Tuning the volume per atom of GaAg3 (R-3m) by share of Ga replaced by Sn

The volume per atom of GaAg3 (R-3m) should reach 16.98 Å³ within 0.09 Å³. The share of Ga replaced by Sn is varied to find the point. Method: r2SCAN, program: the unnamed code. Calculations can be done for 0, 33.3, 66.7 and 100 % and for no other settings.

Run 1, at 100 %: 18.82 Å³. An extreme setting was used for the first run. The value it gave was too high. The search can only move one way from there. 66.7 % came next. It gave 18.27 Å³.

Right direction, too short a step. Next: 33.3 %. Result: 17.60 Å³. Drawing a straight line through the two latest runs points to about 2 %. So the next run is at 0 %, which gives 16.93 Å³. The target was 16.98 Å³. This result is within the tolerance. No further runs are needed.